The question is at which pressure the mean nearest-neighbour distance of BaClF (P4/nmm) reaches 2.77 Å, within 0.01 Å. I answered it with LDA calculations in GPAW. Only 0, 1.5, 3 and 6 GPa are available as settings for the runs, so intermediate values can't be checked directly.

First run: 3 GPa, giving 2.73 Å. As the value is too low and pressure usually brings the atoms closer together, the search shifts to 0 GPa. That run gave 2.77 Å. That sits within the tolerance of the target, so no further runs are needed. Total: two runs.